A search over crystals of two elements for a given maximum zone-centre phonon frequency without LO shift

We want to find, among 15 crystals of two elements, one with a maximum zone-centre phonon frequency without LO shift of 386 cm⁻¹, give or take 10 cm⁻¹. I calculate the maximum zone-centre phonon frequency without LO shift with PBE in GPAW for one candidate after the other. Here are the candidates with their mean atomic masses, which are known in advance:

| candidate | structure | mean atomic mass (u) |
|---|---|---|
| TaMo2 | I4/mmm | 124.28 |
| Li3Ag | Fm-3m | 32.17 |
| HfAg3 | Cu3Au type | 125.53 |
| GaMo2 | P6_3/mmc | 87.21 |
| NiO | rock salt | 37.35 |
| Si5Sn3 | P-43m | 62.07 |
| BP | wurtzite | 20.89 |
| TiAl | P4/mmm | 37.42 |
| CdF2 | fluorite | 50.14 |
| LaAl2 | cubic Laves | 64.29 |
| Li3Ge | Fm-3m | 23.36 |
| RhTe2 | CdI2 type | 119.37 |
| ScAl3 | Cu3Au type | 31.48 |
| NaGe2 | CdI2 type | 56.08 |
| AsTe | rock salt | 101.26 |

The choice was guided by earlier results for crystals of two elements, where those with a higher mean atomic mass mostly had a lower maximum zone-centre phonon frequency without LO shift.

I started with NaGe2, which gave 244 cm⁻¹.

The value is too low, so the next choice was Li3Ge, whose mean atomic mass is lower at 23.36 u. It came out at 385 cm⁻¹.

That matches the target of 386 cm⁻¹ within the tolerance, so this is the crystal I was looking for. It took two runs to find it.